Calculations with the unnamed plane-wave code at the PBEsol level are used to find the biaxial strain in the (0001) plane at which Ti (P6/mmm) has a c-axis phonon-limited resistivity at 300 K of 45.15 μΩ cm ± 0.40 μΩ cm. The permitted settings are -1.5, -1, -0.5 and 0 %. No other values can be requested.

Run 1: -0.5 %, result 47.82 μΩ cm. This is too high. A single run does not show which direction lowers the value, so a second run is made at 0 %. It gives 50.18 μΩ cm. A straight line through the last two runs reaches the target at about -1.07 %. The nearest available setting is -1 %, which gives 45.04 μΩ cm. The result matches 45.15 μΩ cm within the tolerance. The search ends after three runs.